# Volume per atom as a means of setting the pressure of Re (Pm-3m)

For Re (Pm-3m), the volume per atom is sought that yields a pressure of -23.3 GPa, with a tolerance of 2.0 GPa. Answers are obtained from revPBE calculations carried out with the unnamed code. The available runs are restricted to settings of 15.95, 16.643, 17.337, 18.03 and 19.417 Å³.

An initial calculation at 16.643 Å³ yields 10.6 GPa. The current value is too high. As a smaller volume means a higher pressure, the appropriate next setting is 17.337 Å³, for which the calculation returned -0.6 GPa. The direction was right but the step too small. A run at 19.417 Å³, further along, gives -22.6 GPa. This value lies within the tolerance, and the search therefore ends after three runs.

All runs described above are collected in the table below, in chronological order.

```
volume per atom (Å³)  pressure (GPa)
16.643                          10.6
17.337                          -0.6
19.417                         -22.6
```